AlGa2As3 (I-4m2) and biaxial strain in the (001) plane: a step-by-step search for a wanted band gap

This search asks which biaxial strain in the (001) plane gives AlGa2As3 (I-4m2) a band gap of 0.979 eV, with a tolerance of 0.020 eV. The answer comes from a series of calculations with HSE06@PBE in GPAW. For these calculations we started from crystal structures that had been relaxed with PBE. Only 0, +1, +2 and +3 % are available as settings for the runs, and any answer must be chosen from among them.

A first run at +1 % gives us 1.155 eV.
The value is above the target. Since one run does not show the direction, we try +3 % next and get 0.832 eV.
If we draw a straight line through the two most recent results, it meets the target near +2.1 %. We therefore run at +2 %, the closest available setting, and get 0.992 eV.
That result is close enough to the target, 0.979 eV, and the search ends after three runs.